Which of the crystals that contain yttrium has the elastic constant C44 we want

The task is to find, among 10 crystals that contain yttrium, a crystal with an elastic constant C44 of 147.61 GPa, to within 3.00 GPa, calculating one candidate at a time with MACE-MPA-0 in MACE. Here is the volume per atom for each candidate, taken from earlier calculations:

| candidate | volume per atom (Å³) |
|---|---|
| Y4GaN5 (R-3m) | 13.7 |
| Y3C2I (P-3m1) | 21.5 |
| YScBi2O6 (R3) | 15.2 |
| Y2ScInN4 (R-3m) | 13.5 |
| Y2Sc2O (P4/mmm) | 21.9 |
| YAlIn2N4 (I4/mmm) | 12.5 |
| Y2CuAgO4 (P-6m2) | 16.6 |
| YSc4N5 (R-3m) | 12.2 |
| Y4MgP4O (P-43m) | 21.7 |
| YScAs2 (P4/mmm) | 23.0 |

We lean on earlier results for crystals that contain yttrium here, which show that those with a larger volume per atom mostly have a lower elastic constant C44.

Beginning with Y2ScInN4, we get an elastic constant C44 of 90.95 GPa. Since that is too low, YSc4N5, with a smaller volume per atom of 12.2 Å³, is next. Result: 147.30 GPa. So this is the crystal we were looking for.